## Searching over strain along [0001] under uniaxial stress for a target transverse strain in BaTiO3 (R3m)

Our question: at what strain along [0001] under uniaxial stress does the transverse strain of BaTiO3 (R3m) reach −0.06 %, within 0.02 %? We answer it with PET-OMat-S calculations in UPET. The answer must come from the settings we can actually run. Those are -2, -1, +1 and +2 %, and only those.

Our starting point is −1 %. There the value is 0.09 %. Physics tells us that a crystal that is stretched in one direction usually shrinks across it. The value is too high, so we step to +1 %. The result is −0.07 %. This is within the tolerance, and the search ends. In total we made two runs.